At which share of Si replaced by Sn does the band gap of Si2GeN4 (P2_1/m) come to 5.3 eV, within 0.2 eV? We answer this with calculations using HSE06@PBE in GPAW. The crystal structures stem from an earlier relaxation with PBEsol. We restrict the calculations to the settings 0, 25, 50, 75 and 100 %, since the setup admits no others.

We begin with a run at 50 %. It gives 3.2 eV.
This is too low, and one run does not show which way to go, so we make a second run at 0 %. It gives 5.2 eV.
That meets the tolerance, so no further run is needed.